**Setting the density of BaSrZr2O6 (P4/mmm) by biaxial strain in the (001) plane**

At which biaxial strain in the (001) plane does the density of BaSrZr2O6 (P4/mmm) reach 6.001 g/cm³, within 0.020 g/cm³? Calculations with PET-OMAD-S in UPET 0.3.1 are used to find out. Runs can be done only at -2, -1, 0, +1 and +2 %, and at no other settings.

The first run, at 0 %, gives 5.827 g/cm³. The value so far is too low. Since stretching a crystal usually lowers its density, the next run uses -1 %, which gives 5.916 g/cm³.

A straight line through the last two runs reaches the target at about -2.0 %. The nearest available setting is -2 %, which gives 6.006 g/cm³. This is close enough to 6.001 g/cm³, and the search ends.